Goal: a formation energy of -0.4546 eV/atom, within 0.1000 eV/atom, among 14 crystals that contain tin. Method MACE-MPA-0, program MACE 0.3.16, one crystal per run. Known values of mean nearest-neighbour distance from previous calculations, per candidate:

| candidate | structure | mean nearest-neighbour distance (Å) |
|---|---|---|
| HfSnO4 | Pmmn | 2.0531 |
| FeIr2Sn3 | Cmmm | 2.7014 |
| KLaSn2O6 | P4/mmm | 2.2079 |
| Zn2SnS3 | P3m1 | 2.4143 |
| Ni6PtSn | P4/mmm | 2.5881 |
| MgSnCS | R3m | 2.2327 |
| MgCu2SnS4 | P-3m1 | 2.2563 |
| Ba2CaSn3O9 | Cmmm | 2.2306 |
| SrGaSn | P6_3/mmc | 2.9451 |
| Ca2ZrSnO6 | Fm-3m | 2.2173 |
| SrTi2SnO6 | Amm2 | 1.9827 |
| Zn2Cd2GeSn3O12 | R3 | 2.0380 |
| HfSi2SnO8 | Pm | 1.8724 |
| Ca3Sn2O7 | Cmcm | 2.1290 |

Guide for the search: in earlier results for crystals that contain tin, formation energy mostly rises with mean nearest-neighbour distance, a larger mean nearest-neighbour distance going with a higher formation energy. First candidate: Zn2Cd2GeSn3O12. Formation energy: -1.6138 eV/atom. This is too low, so the next candidate has a larger mean nearest-neighbour distance: MgCu2SnS4, with 2.2563 Å. It gives -0.4196 eV/atom. Accepted as the crystal looked for. Total: two runs.